### The volume per atom of SiGeO4 (Imm2) as a function of pressure

At which pressure does the volume per atom of SiGeO4 (Imm2) come to 15.5 Å³, within 0.2 Å³? We answer this with r2SCAN calculations in VASP. Runs are available at 0, 2.5, 5 and 7.5 GPa and at no other setting.

The search begins at 0 GPa, which gives 18.8 Å³. It is known that pressure lowers the volume per atom. As the present result is too high, the search continues with 5 GPa and finds 16.4 Å³.

Drawing a straight line through the last two results places the target near 6.9 GPa. We take 7.5 GPa, the nearest setting we can use, and obtain 15.6 Å³. This falls inside the tolerance, and no further run is needed.

All runs described so far appear below, listed in the order of execution.

| pressure (GPa) | volume per atom (Å³) |
|---|---|
| 0 | 18.8 |
| 5 | 16.4 |
| 7.5 | 15.6 |